### A worked example: screening crystals that contain phosphorus by band gap

Among 12 crystals that contain phosphorus, we look for one whose band gap comes to 1.641 eV, allowing 0.050 eV either way. We calculate the band gap with G0W0@PBE in VASP 6.6.1, one crystal at a time. The crystal structures used here were relaxed beforehand with a different method, PBEsol.

The following table gives the mean atomic mass of each candidate. These values are known before the search begins.

| candidate | structure | mean atomic mass (u) |
|---|---|---|
| AlGa2P3 | P3m1 | 43.23 |
| Mg3P2 | P-3m1 | 26.97 |
| Al2GaSbP2 | Cm | 51.23 |
| Al2GaP3 | I-4m2 | 36.10 |
| LaAlP2 | P3m1 | 56.96 |
| Ca3PN | Pm-3m | 33.04 |
| Al3GaP4 | P-43m | 34.32 |
| LiPF6 | R-3 | 18.99 |
| Li2ZnCdP2 | R3m | 42.27 |
| Al5InAs4P2 | Pmm2 | 50.95 |
| Al2Ga2PN3 | Pm | 33.30 |
| In3BP4 | P-43m | 59.90 |

When we choose among the candidates, a pattern from earlier results helps. In crystals that contain phosphorus, those with a higher mean atomic mass mostly have a smaller band gap.

First we take Al3GaP4, for which the band gap is 2.199 eV.

Since the value exceeds the target, the next candidate should have a higher mean atomic mass. The calculation for Al2GaP3, whose mean atomic mass is 36.10 u, gives 2.243 eV.

This is further from the target than before, which the rule of thumb did not predict for Al2GaP3. Clearly, other things besides the mean atomic mass play a part. We keep searching. To bring the value down, a crystal with a higher mean atomic mass is needed. Li2ZnCdP2, with a mean atomic mass of 42.27 u, gives 1.661 eV.

That is within the tolerance, which means we have found the crystal we wanted.